# Search of crystals of space group C222_1 for a given Young's modulus

This search looks for a crystal among 8 crystals of space group C222_1 whose Young's modulus comes to 74 GPa, to within 1 GPa. Each is calculated in turn with GFN1-xTB in tblite. For each candidate, mean nearest-neighbour distance is already known from earlier calculations:

<table>
<tr><th>candidate</th><th>mean nearest-neighbour distance (Å)</th></tr>
<tr><td>AlGaInP3</td><td>2.4245</td></tr>
<tr><td>In3AsP2</td><td>2.5901</td></tr>
<tr><td>AlGaIn3P5</td><td>2.4878</td></tr>
<tr><td>Si3GeSnC5</td><td>1.9361</td></tr>
<tr><td>AlGa2As3</td><td>2.4457</td></tr>
<tr><td>AlGa2AsP2</td><td>2.4170</td></tr>
<tr><td>Si2Ge3Sn</td><td>2.4758</td></tr>
<tr><td>Al3As2P</td><td>2.3851</td></tr>
</table>

The choice follows a trend seen before in crystals of space group C222_1. A larger mean nearest-neighbour distance there mostly means a lower Young's modulus. Al3As2P is run first and gives 83 GPa. The result is above target, so AlGa2AsP2, with a larger mean nearest-neighbour distance of 2.4170 Å, is next. It gives 87 GPa. AlGa2AsP2 moves away from the target despite its mean nearest-neighbour distance. The rule of thumb is only rough. Result too high. Next candidate AlGa2As3, mean nearest-neighbour distance 2.4457 Å, larger than before. Result 74 GPa. This crystal is the one the search was looking for.